## Looking among crystals that contain caesium for one with a given effective electron mass

Among 12 crystals that contain caesium, which one reaches an effective electron mass of 0.31 mₑ, within 0.01 mₑ? Candidates are calculated one by one with PBE+D3 in CP2K.

The table below lists the band gap of each candidate, as known from earlier calculations.

| candidate | structure | band gap (eV) |
|---|---|---|
| Cs3RbBr2Cl2 | I4/mmm | 4.3 |
| Cs2BaPbBr6 | P4/mmm | 2.3 |
| Cs3HI2 | P4/mmm | 2.9 |
| CsRbCaZnBr6 | F-43m | 2.5 |
| Cs2Pb2I3Br2Cl | Fmmm | 1.3 |
| CsCdBr3 | cubic perovskite | 0.7 |
| Cs2BaPbCl6 | P4/mmm | 2.7 |
| CsGeI3 | cubic perovskite | 0.4 |
| CsRb3Br2Cl2 | I4/mmm | 4.4 |
| Cs2GeSnBr4Cl2 | Pmmm | 0.4 |
| Cs2BaPbI6 | P4/mmm | 1.7 |
| Cs2GeSnBrCl5 | Pmmm | 0.6 |

The choice is guided by a trend seen in earlier results for crystals that contain caesium: a larger band gap mostly goes with a larger effective electron mass.

For CsGeI3, the first candidate, the calculation gives 0.07 mₑ. That is too low, so a crystal with a larger band gap comes next: Cs3HI2, whose band gap is 2.9 eV. It gives 0.54 mₑ. Based on a straight line through the previous two results, a band gap of about 1.7 eV should do it. That makes Cs2BaPbI6 (1.7 eV) the best choice left, and it gives 0.22 mₑ. The last two results, joined by a straight line, reach the target at a band gap of about 2.0 eV. So next is Cs2BaPbBr6, with 2.3 eV, giving 0.29 mₑ. A straight line through the last two results puts the target at a band gap of about 2.5 eV. Of those left, CsRbCaZnBr6 comes nearest (2.5 eV), and it gives 0.31 mₑ. With that, the search is over, since this crystal meets the target within tolerance.